# Screening of crystals that contain sodium for a target minimum direct gap

The minimum direct gap of 13 crystals that contain sodium is computed candidate by candidate at the r2SCAN level in VASP until a value of 7.72 eV within 0.30 eV is obtained. Prior to these calculations, all structures were relaxed with PBEsol.

Known values of the mean atomic mass are given for all candidates in the following table.

| candidate | structure | mean atomic mass (u) |
|---|---|---|
| CsNaPb2Br6 | P4/mmm | 104.97 |
| NaPN2 | I-42d | 20.49 |
| NaInGeF6 | F-43m | 36.05 |
| NaSrP | P-62m | 47.19 |
| NaYSO | P3m1 | 39.99 |
| KNaGeF6 | F-43m | 27.63 |
| RbNaLi2O2 | Pmn2_1 | 25.72 |
| NaHF2 | I4/mcm | 15.50 |
| NaLiTa2O6 | R32 | 48.78 |
| Na3AgH4O4 | Cm | 20.41 |
| NaInO2 | R-3m | 42.45 |
| Na6S5O | P3 | 26.19 |
| Na2Li3F5 | I4/mmm | 16.18 |

For crystals that contain sodium, it is known from earlier results that the minimum direct gap is mostly smaller where the mean atomic mass is higher. This relation is applied when candidates are chosen.

A value of 1.95 eV is obtained for CsNaPb2Br6, the first candidate. The value falls short of the target, so a candidate with a lower mean atomic mass is chosen. For NaSrP (47.19 u), 1.77 eV is obtained. The result for NaSrP moves away from the target, contrary to the rule of thumb, indicating that mean atomic mass alone does not determine the outcome. The search is continued. As the result is too low, NaHF2 is calculated next, its mean atomic mass of 15.50 u being lower. It yields 7.92 eV. This crystal is therefore the one sought, and the search was ended after three runs.